# Searching crystals of space group Fd-3m for a given Young's modulus

Aim: among 8 crystals of space group Fd-3m, find one with a Young's modulus of 38.36 GPa, within 9.00 GPa. Candidates are calculated one by one with MACE-MPA-0 in MACE. Each candidate has a known volume per atom from earlier calculations. They are as follows.

| candidate | volume per atom (Å³) |
|---|---|
| In3Te4 | 34.8 |
| KTe2O6 | 16.1 |
| Lu2Ti2O7 | 11.5 |
| Cd2As2O7 | 11.2 |
| Lu2Hf2O7 | 12.7 |
| AuO2 | 16.3 |
| Si2Bi2O7 | 11.2 |
| NaTa2O6 | 16.7 |

In earlier results for crystals of space group Fd-3m, the Young's modulus was mostly lower where the volume per atom was larger. This rule, limited to crystals of space group Fd-3m, informs the selection.

1. For Si2Bi2O7, the first candidate, the Young's modulus is 228.62 GPa.
2. Since the value is too high, In3Te4 is chosen for its larger volume per atom of 34.8 Å³. Its result is 26.18 GPa.
3. Too low. The next candidate should have a smaller volume per atom, so NaTa2O6 (16.7 Å³) is tried. It gives 137.99 GPa.

The search has come to an end with no match for 38.36 GPa. Judging by the results and the rule behind the search, the volume per atom ought to be between 16.7 Å³ and 34.8 Å³. None of the untried candidates sits in that band. Of those tried, In3Te4 was nearest, with 26.18 GPa.